Which biaxial strain in the (0001) plane gives CuAuSn2 (R-3) the wanted volume per atom

This search finds the biaxial strain in the (0001) plane that gives CuAuSn2 (R-3) a volume per atom of 20.90 Å³, within 0.04 Å³. Each run is a PET-MAD-S 1.6 calculation in UPET 0.3.1. The accessible settings are limited to -1, 0, +1 and +2 %.

Run one, at +2 %: 21.43 Å³.

It is known that stretching a crystal usually gives it more volume. The value so far is too high, so the search continues with 0 %, which yields 20.88 Å³.

That result meets the target of 20.90 Å³ within the tolerance. The search stops after two runs.